The aim was to find the biaxial strain in the (0001) plane that brings the minimum direct gap of KAs4IO6 (P6/mmm) to 2.60 eV, within a tolerance of 0.02 eV, on the basis of PBE calculations carried out in Quantum ESPRESSO 7.5. Runs can be carried out only at 0, +0.5, +1 and +1.5 %, with no intermediate settings.

A first calculation at 0 % gives a value of 2.80 eV.

With the first run placed at one end of the range of settings and its result too high, all remaining candidates lie on a single side. Among them, +1 % comes next, and it gives 2.59 eV.

This agrees with the target of 2.60 eV within the tolerance, and the search therefore ends here.